The question here is which strain along [110] under uniaxial stress gives Si (diamond) a uniaxial stress of 3.743 GPa, within 0.400 GPa. I calculated it with PBEsol in VASP. I have -2.4, -1.2, +1.2 and +2.4 % to choose from when setting up runs, and nothing in between.

First run: -1.2 %, result -1.940 GPa. The result so far is too low. Since more stretching needs more tensile stress, I moved to +1.2 %, which gives 1.849 GPa.

Drawing a straight line through the last two results puts the target near +2.4 %. So next is +2.4 %, giving 3.609 GPa. The target of 3.743 GPa is met within the tolerance, and the search stops.